Which of 9 films with (0001) faces has a density of states near the Fermi level of 0.7 states/eV per atom, within 0.1 states/eV per atom? We calculate the density of states near the Fermi level one candidate at a time with AM05 in SIESTA 5.4.2.

We already have the mean nearest-neighbour distance for all candidates from earlier calculations. Here they are:

| candidate | crystal structure | film | mean nearest-neighbour distance (Å) |
|---|---|---|---|
| InCu6Sn(0001) | – | 8 Å, In at the surface | 2.5917 |
| La(0001) | P6_3/mmc | 9.1 Å | 3.5924 |
| Al3Ni2(0001) | R-3m | 9.9 Å | 2.4900 |
| LiAu2Hg(0001) | – | 7 Å, Au at the surface | 2.7839 |
| Li2Mn(0001) | – | 15 Å, Mn at the surface | 2.8815 |
| AlCu6Sn(0001) | – | 8 Å, Al at the surface | 2.5802 |
| Li(0001) | – | 15 Å, Li at the surface | 2.9983 |
| Zr3Al(0001) | P6_3/mmc | 5.0 Å | 2.9060 |
| Li2Ag(0001) | – | 15 Å, Ag at the surface | 2.8248 |

To pick the next candidate, it helps that in earlier results for films with (0001) faces, those with a larger mean nearest-neighbour distance mostly had a higher density of states near the Fermi level. The first candidate is LiAu2Hg(0001), and its density of states near the Fermi level comes out as 0.3 states/eV per atom. Below the target. Zr3Al(0001) has a larger mean nearest-neighbour distance, 2.9060 Å, and gives 1.8 states/eV per atom. A straight line through the last two results puts the target at a mean nearest-neighbour distance of about 2.8165 Å. Of the candidates left, Li2Ag(0001) comes nearest (2.8248 Å), and it gives 0.4 states/eV per atom. Drawing a straight line through the last two points, the target should sit at a mean nearest-neighbour distance near 2.8422 Å. The closest remaining candidate is Li2Mn(0001) at 2.8815 Å, which gives 0.7 states/eV per atom. This is the crystal we were looking for, so the search stops here.